### Finding the biaxial strain in the (100) plane that gives Bi2SeO5 (Aem2) a chosen volume per atom

The aim here is a volume per atom of 15.509 Å³ for Bi2SeO5 (Aem2), to within 0.040 Å³, by adjusting the biaxial strain in the (100) plane. Each trial is a calculation with r2SCAN+D3(BJ) in VASP 6.6.1. It helps to keep in mind that the calculations cover just -4.5, -3, -1.5 and 0 %, and nothing beyond these settings.

A first calculation at 0 % yields 15.801 Å³. It is known that stretching a crystal usually gives it more volume. Because the result obtained so far is too high, the next run uses -3 %, and it yields 15.275 Å³. Drawing a straight line through the two most recent results points to about -1.7 %. We take the closest setting, -1.5 %, and get 15.534 Å³. This is close enough to the target of 15.509 Å³, so the search stops after three runs.

Here are the same runs again, set out in a table in the sequence in which they were done.

| strain (%) | volume per atom (Å³) |
|---|---|
| 0 | 15.801 |
| -3 | 15.275 |
| -1.5 | 15.534 |